The search looks for the biaxial strain in the (010) plane that brings the volume per atom of MgZn2CdO4 (Pm) to 13.09 Å³ within 0.02 Å³, using PBEsol calculations in VASP. Runs are possible only at -1, 0, +1 and +2 %.

Starting at 0 %, the result is 12.86 Å³.

The current value is too low. Since stretching a crystal usually gives it more volume, the next run uses +1 %, which gives 12.97 Å³.

From a straight line through the last two results, the target lies near +2.1 %. At +2 %, the closest available setting, the result is 13.09 Å³.

The tolerance is met, which completes the search after three runs.

The table below lists all runs described above, in the order in which they were made.

| strain (%) | volume per atom (Å³) |
|---|---|
| 0 | 12.86 |
| 1 | 12.97 |
| 2 | 13.09 |